A search among films with (100) faces for a crystal with a given electron affinity

Among 10 films with (100) faces, we seek one whose electron affinity equals 3.94 eV within 0.10 eV, evaluating the candidates one after another with HSE06@PBE in GPAW. Before these calculations, the structures had been relaxed with PBE.

The candidates and their band gaps, known from earlier calculations, are listed below.

```json
[
  {"candidate": "ZnCd2Se3(100)", "crystal structure": "I-4m2", "film": "6.4 Å", "band gap (eV)": 2.29},
  {"candidate": "ZrHfO4(100)", "crystal structure": "Pmmn", "film": "7.2 Å", "band gap (eV)": 5.48},
  {"candidate": "BaClF(100)", "crystal structure": "P4/nmm", "film": "11.1 Å", "band gap (eV)": 6.19},
  {"candidate": "Ta2O5(100)", "crystal structure": "Cmmm", "film": "5.8 Å", "band gap (eV)": 4.14},
  {"candidate": "KMgSb(100)", "crystal structure": "P4/nmm", "film": "19.4 Å", "band gap (eV)": 1.59},
  {"candidate": "Al2Ga3AsP4(100)", "crystal structure": "Imm2", "film": "7.9 Å", "band gap (eV)": 2.02},
  {"candidate": "Sr2ZnCdP2F2(100)", "crystal structure": "–", "film": "8 Å, Cd at the surface", "band gap (eV)": 1.09},
  {"candidate": "ZnSiO3(100)", "crystal structure": "C2/m", "film": "5.9 Å", "band gap (eV)": 4.90},
  {"candidate": "Al4GaAs2P3(100)", "crystal structure": "Imm2", "film": "5.9 Å", "band gap (eV)": 1.06},
  {"candidate": "Zr3S2O4(100)", "crystal structure": "–", "film": "7 Å, S at the surface", "band gap (eV)": 2.60}
]
```

Earlier results for films with (100) faces show that those with a larger band gap mostly have a smaller electron affinity, and this guided the choice of candidates. We begin with ZrHfO4(100), which gives 1.70 eV. This is too low, so a crystal with a smaller band gap comes next: Al2Ga3AsP4(100), whose band gap is 2.02 eV. It gives 3.86 eV. Its value matches the target of 3.94 eV within the tolerance, so this crystal is the one the search was looking for.